At which biaxial strain in the (001) plane does CsCdF3 (cubic perovskite) attain a volume per atom of 18.174 Å³, to within 0.040 Å³? This was determined from r2SCAN calculations performed with GPAW. Calculations are available only at the following settings: -1, 0, +1 and +2 %.

The first run, at -1 %, gives 17.706 Å³. Because stretching a crystal usually gives it more volume, a value that is too low indicates on which side the target lies. The next run was therefore made at +1 % and yielded 18.175 Å³. With the target of 18.174 Å³ reproduced within the tolerance, the search is complete.